Among 8 crystals that contain potassium, we look for a shear modulus of 8 GPa within 1 GPa, computing each candidate with PET-OMAD-S in UPET. Earlier calculations give the volume per atom for every candidate, as the following table shows.

| candidate | structure | volume per atom (Å³) |
|---|---|---|
| KNa3 | Fm-3m | 43.68 |
| KLaO2 | R-3m | 17.97 |
| KCdBi | P4/nmm | 32.82 |
| CsKPdCl4 | Imma | 32.38 |
| K2AlInTe4 | I-42m | 32.20 |
| K3NaH4 | Pm-3m | 20.19 |
| KZn4As3 | P4/mmm | 21.11 |
| K2LiSb | Cmcm | 34.40 |

Among crystals that contain potassium, a larger volume per atom has mostly gone together with a lower shear modulus in earlier results, and the search makes use of this.

1. We begin with KCdBi and find 12 GPa.
2. The result lies above the target. We move to a larger volume per atom and choose K2LiSb (34.40 Å³), which yields 8 GPa.

This crystal is the one the search looks for, and the search ends after two runs.